Which of 9 films that contain magnesium has a surface energy of 0.504 J/m², within 0.070 J/m²? The surface energy is calculated with MACE-MPA-0 in MACE 0.3.16, one candidate at a time.

For each candidate the mean nearest-neighbour distance is already known from earlier calculations:

```
candidate          crystal structure    film  mean nearest-neighbour distance (Å)
MgCu(110)                       P4mm   6.6 Å                                 2.61
Mg2ZnSi3N6(010)                   Cm   4.6 Å                                 1.76
Mg3Zn2O5(100)                   C2/m   4.3 Å                                 1.91
MgTe(10-10)                 wurtzite  11.9 Å                                 2.76
MgSiP2(110)                    I-42d   8.1 Å                                 2.29
MgZn2CdO4(010)                  Amm2  11.8 Å                                 1.97
SrMgO2(001)                     Pnma   5.7 Å                                 2.03
MgZn2HgO4(11-20)                P3m1   8.4 Å                                 1.98
MgZn3Se2S2(11-20)               P3m1   7.8 Å                                 2.37
```

Among films that contain magnesium, a larger mean nearest-neighbour distance mostly goes with a lower surface energy, according to earlier results. We use this to choose the next candidate.

1. First, Mg3Zn2O5(100) is calculated. The result is 2.219 J/m².
2. To bring the value down, we pick a crystal whose mean nearest-neighbour distance is larger: MgTe(10-10), at 2.76 Å. The result is 0.285 J/m².
3. A straight line through the last two results puts the target at a mean nearest-neighbour distance of about 2.66 Å. Among the remaining candidates, MgCu(110) comes nearest, with 2.61 Å, and gives 0.881 J/m².

The search therefore ends without a match. Taken together, the results so far and the rule that guided the search place the mean nearest-neighbour distance of the wanted crystal between 2.61 Å and 2.76 Å, yet none of the untried candidates falls in that range. The nearest value came from MgTe(10-10), at 0.285 J/m². This conclusion rests on three runs.